## Finding the pressure that gives Nb3Co2NiRu6 (Pmm2) a chosen lattice parameter c

At which pressure does the lattice parameter c of Nb3Co2NiRu6 (Pmm2) come to 11.2659 Å, within 0.0080 Å? Calculations with PBE in SIESTA give the answer. Keep in mind that runs exist for 0, 4, 8 and 12 GPa only.

The search begins with a run at 12 GPa. The result is 11.2138 Å. At this point the result is too low. It is known that pressure usually shortens the lattice parameters. The search therefore continues with 4 GPa, and the value becomes 11.3154 Å. From a linear estimate based on the last two runs, the target should lie at about 7.9 GPa. Running at 8 GPa, the closest available setting, gives 11.2656 Å. With this result the target of 11.2659 Å is met, and the search ends.